Finding the biaxial strain in the (0001) plane that gives GeSb2S4 (R3m) the wanted volume per atom

The question addressed here is at which biaxial strain in the (0001) plane the volume per atom of GeSb2S4 (R3m) reaches 22.911 Å³, within 0.030 Å³, and calculations with VASP at the rev-vdW-DF2 level are used to answer it. In practice this question can only be addressed at -1.5, -0.75, 0, +0.75 and +1.5 %, since these are the only settings at which runs are possible.

At 0 %, the initial calculation yields 23.203 Å³. The result so far was too high, and since stretching a crystal usually gives it more volume, the next run used -0.75 %, which gave 23.048 Å³. On a linear estimate the target lies at about -1.41 %, and at -1.5 %, the nearest setting available, one obtains 22.891 Å³. This lies within the tolerance, and the search ended there.